**Search over shear strain between [100] and [010] for a wanted band gap of AlGaIn3P5 (Imm2)**

Calculations with AM05 in SIESTA 5.4.2 determine the shear strain between [100] and [010] that brings the band gap of AlGaIn3P5 (Imm2) to 1.242 eV within 0.006 eV. Structures were relaxed beforehand with r2SCAN. Only the settings 0, +1.8, +3.6 and +5.4 % are available for runs.

Starting at +3.6 %, the result is 1.160 eV.

Too low. One run does not show which way to go, so a second run at 0 %: 1.241 eV.

That matches 1.242 eV within tolerance, and the search stops here, after two runs.